We want to find the share of Si replaced by V at which ZrRuSi (P-62m) has a density of states near the Fermi level of 0.486 states/eV per atom, give or take 0.030 states/eV per atom. To get there, we run vdW-DF-C09 in SIESTA 5.4.2. The structures themselves were relaxed beforehand with PBE. The runs are limited to 0, 33.3, 66.7 and 100 %, with nothing in between.

At 33.3 %, the result is 0.630 states/eV per atom. The value is above the target, but one run doesn't tell us which way to move. At 0 % we get 0.479 states/eV per atom.

That lands inside the tolerance around the target of 0.486 states/eV per atom, so we stop. Between the runs, exactly 0.486 states/eV per atom would fall at approximately 1.5 %, by interpolation.